We look for the biaxial strain in the (001) plane at which Mg3Zn2CdO6 (Cm) has a volume per atom of 12.897 Å³, within 0.020 Å³. All runs use SevenNet-0 in SevenNet 0.13.0. Only the settings -2, -1, 0, +1 and +2 % are available for runs.

Run 1 at 0 % gives 13.023 Å³. It is known that stretching a crystal usually gives it more volume. With the value too high, the next setting is -2 %, and it gives 12.775 Å³. A linear estimate from the last two runs puts the target near -1.0 %. We run at -1 %, the closest available setting, and get 12.901 Å³. This is close enough to the target, and the search ends after three runs.

Runs to date, in order of execution:

```
strain (%)	volume per atom (Å³)
0	13.023
-2	12.775
-1	12.901
```